What pressure puts the lattice parameter c of TiCu (P4/nmm) at 5.713 Å? Within 0.006 Å is good enough. We try settings one by one with PBEsol in VASP 6.6.1. We can't pick any setting we like. We can run at 0, 3, 6 and 12 GPa, and only there.

Start with 0 GPa. It comes out at 5.840 Å. So far the value is too high. We know that pressure usually shortens the lattice parameters. So the next setting is 6 GPa. It gives 5.774 Å. The straight line through the last two results reaches the target near 11.5 GPa. So next is 12 GPa, the closest we have. That gives 5.717 Å. That is within the tolerance. We stop here.

This table collects the runs we just went through, in order.

| pressure (GPa) | c (Å) |
|---|---|
| 0 | 5.840 |
| 6 | 5.774 |
| 12 | 5.717 |